The question is which of 11 crystals that contain bismuth has a formation energy of -1.452 eV/atom, within 0.060 eV/atom. The formation energy is calculated with r2SCAN in the unnamed plane-wave code, one candidate at a time. For all candidates, the mean atomic mass is known beforehand:

```json
[
  {"candidate": "TaPb2BiO6", "structure": "P4/mmm", "mean atomic mass (u)": 90.03},
  {"candidate": "Sr2Ca2Bi2O", "structure": "Imm2", "mean atomic mass (u)": 98.48},
  {"candidate": "LaAg2BiSe2O2", "structure": "P4mm", "mean atomic mass (u)": 94.20},
  {"candidate": "KBi2", "structure": "cubic Laves", "mean atomic mass (u)": 152.35},
  {"candidate": "Li9BiSb2", "structure": "Immm", "mean atomic mass (u)": 42.91},
  {"candidate": "Au2BiCl", "structure": "R3m", "mean atomic mass (u)": 159.59},
  {"candidate": "Ca2TaBiO6", "structure": "Pmm2", "mean atomic mass (u)": 56.61},
  {"candidate": "BiFeO3", "structure": "R3c", "mean atomic mass (u)": 62.56},
  {"candidate": "ScGeBiTe4", "structure": "Cmme", "mean atomic mass (u)": 119.57},
  {"candidate": "Ba3Na3BiP2", "structure": "P-6", "mean atomic mass (u)": 83.54},
  {"candidate": "Gd4BiSbN4", "structure": "P4/mmm", "mean atomic mass (u)": 101.58}
]
```

For crystals that contain bismuth, earlier results suggest that a higher mean atomic mass usually comes with a higher formation energy, so the choice follows that trend. For Ba3Na3BiP2, the first candidate, the calculation gives -0.947 eV/atom. That is too high, so a crystal with a lower mean atomic mass comes next: Ca2TaBiO6, whose mean atomic mass is 56.61 u. It gives -2.571 eV/atom. A straight line through the last two results puts the target at a mean atomic mass of about 75.17 u. Of those left, BiFeO3 comes nearest (62.56 u), and it gives -1.478 eV/atom. It falls within the tolerance, so the crystal has been found.